PBE+D3(BJ) calculations in CP2K, one candidate at a time, are used to find which of 11 crystals of four elements reaches an effective electron mass of 0.14 mₑ within 0.02 mₑ. Geometries come from an earlier relaxation with PBEsol. Previously calculated band gaps of the candidates are given below.

| candidate | structure | band gap (eV) |
|---|---|---|
| CsTeCN | Pnma | 3.0 |
| MgZnCdTe3 | P3m1 | 1.1 |
| AlGaSbP | Cm | 0.4 |
| AlIn5As2P4 | Cm | 0.5 |
| ZnCdHgTe3 | P3m1 | 0.3 |
| Na2HIO | Pnma | 3.4 |
| LiInPI | R3m | 0.7 |
| Zn3Cd2HgS6 | P3m1 | 0.8 |
| Cs4Si2As3P | Cm | 1.1 |
| Mg2Zn2Te3S | Pm | 0.6 |
| AgBi2S3Br | P2_1/m | 0.7 |

Earlier results for crystals of four elements show that a larger band gap mostly goes with a larger effective electron mass, which guides the choice.

The first candidate, ZnCdHgTe3, gives 0.03 mₑ. The value is too low. LiInPI, with a larger band gap (0.7 eV), gives 0.38 mₑ. Linear estimation suggests a band gap of about 0.4 eV. Among those left, AlGaSbP (0.4 eV) is closest, with a result of 0.10 mₑ. Joining the last two results by a straight line gives a band gap of about 0.4 eV for the target. AlIn5As2P4, with 0.5 eV, is nearest and gives 0.05 mₑ. The result of AlIn5As2P4 moved away from the target, against the rule of thumb, so the band gap is not all that counts. The search continues. To raise the result, the next candidate has a larger band gap: Mg2Zn2Te3S at 0.6 eV, yielding 0.13 mₑ. This crystal meets the target of 0.14 mₑ, ending the search after five runs.